Matching a required density of states near the Fermi level within a set of films with (111) faces that contain rhodium

We are looking for a density of states near the Fermi level of 1.634 states/eV per atom, within 0.020 states/eV per atom, among 10 films with (111) faces that contain rhodium. The density of states near the Fermi level is calculated for one crystal at a time, with PBE in VASP. Here is the mean nearest-neighbour distance of each candidate, taken from earlier calculations.

| candidate | crystal structure | film | mean nearest-neighbour distance (Å) |
|---|---|---|---|
| PtRh(111) | – | 9 Å, Pt at the surface | 2.67 |
| HfRh3(111) | Cu3Au type | 4.5 Å | 2.65 |
| Co2Rh3(111) | – | 11 Å, Co at the surface | 2.56 |
| Nb2Rh3Ir3(111) | – | 9 Å, Rh at the surface | 2.64 |
| Rh(111) | fcc | 8.9 Å | 2.68 |
| Co5Rh2(111) | – | 14 Å, Rh at the surface | 2.49 |
| CuRh(111) | – | 9 Å, Cu at the surface | 2.63 |
| Rh3Ir2(111) | – | 11 Å, Ir at the surface | 2.68 |
| Pt2Rh3(111) | – | 11 Å, Pt at the surface | 2.67 |
| Rh2Ru3(111) | – | 11 Å, Rh at the surface | 2.66 |

For films with (111) faces that contain rhodium, earlier results show the mean nearest-neighbour distance and the density of states near the Fermi level mostly rising together, so a larger mean nearest-neighbour distance suggests a higher density of states near the Fermi level. That guides our choice.

First up is Pt2Rh3(111), with a result of 1.316 states/eV per atom. Being below the target, the result points to a larger mean nearest-neighbour distance. For Rh(111) (mean nearest-neighbour distance 2.68 Å), the calculation gave 1.635 states/eV per atom. This crystal fits the target, and the search is done.